The task is to find the pressure that brings the lattice parameter c of Ba2TiSnO6 (Pmm2) to 3.992 Å, within 0.006 Å, using PET-MAD-S 1.6+D3(BJ) in UPET. The runs available to us cover 0, 3, 6, 9 and 12 GPa, and nothing in between.

We start at 0 GPa and get 4.104 Å. So far the result is too high. We know that pressure usually shortens the lattice parameters. That points us to 6 GPa, which comes out at 4.040 Å. Still short of the target after that step, so the next run goes further, to 12 GPa. It gives 3.988 Å. So 12 GPa is our answer, with 3.988 Å, found in three runs. Between the runs, an interpolation puts exactly 3.992 Å at about 11.54 GPa.